We look for the share of Te replaced by S that gives AgInTe2 (I-42d) a density of 5.2 g/cm³, to within 0.1 g/cm³, using r2SCAN in VASP. The only settings we can calculate are 0, 25, 50, 75 and 100 %.

First run at 25 %: 5.7 g/cm³. Above target, direction unknown. Second run at 50 %: 5.5 g/cm³. The value moves toward the target but does not reach it, so we go further to 100 %: 4.8 g/cm³. We fit a straight line to the last two runs, which hits the target near 71 %. The run at 75 %, closest to that, gives 5.2 g/cm³. That lies close enough to 5.2 g/cm³, and the search ends after four runs.